Here I looked for the strain along [001] under uniaxial stress that gives TiVCN (P4/mmm) a mean nearest-neighbour distance of 2.007 Å, allowing a deviation of 0.003 Å. All runs used GFN1-xTB in tblite 0.8.0. Keep in mind that we can only run the calculations at 0, +1, +2 and +3 %, so the answer has to be one of those settings.

The first run, at +3 %, gives 2.048 Å. The current result is too high, and stretching a crystal usually moves its atoms apart. Putting those two together, the next setting to try was +1 %. It gave 2.009 Å. This is close enough to the target of 2.007 Å, and the search ends after two runs.